Finding the biaxial strain in the (10-10) plane that gives InN (wurtzite) a chosen volume per atom

The question is which biaxial strain in the (10-10) plane brings the volume per atom of InN (wurtzite) to 16.11 Å³, within 0.02 Å³. Calculations with SevenNet-l3i5+D3(BJ) in SevenNet 0.13.0 answer it. The set of possible settings is limited to 0, +1, +2 and +3 %.

The search starts at 0 %. The result is 15.79 Å³.

So far the result is too low. Since stretching a crystal usually gives it more volume, the next setting is +2 %. It gave 16.12 Å³. This meets the target of 16.11 Å³ within the tolerance. The search stops after two runs.